I want the biaxial strain in the (0001) plane that brings the volume per atom of InGaZnO4 (R3m) to 11.734 Å³, within 0.020 Å³, and I find it through vdW-DF3-opt2 calculations in Quantum ESPRESSO. Runs are possible at -3, -2, -1 and 0 %, and at no settings outside this list.

At 0 %, the first calculation yields 11.853 Å³.

So far the result has been too high. Stretching a crystal usually gives it more volume, which is why I chose -1 % for the next run. The result was 11.726 Å³. This result is close enough to the target of 11.734 Å³, and I end the search after two runs.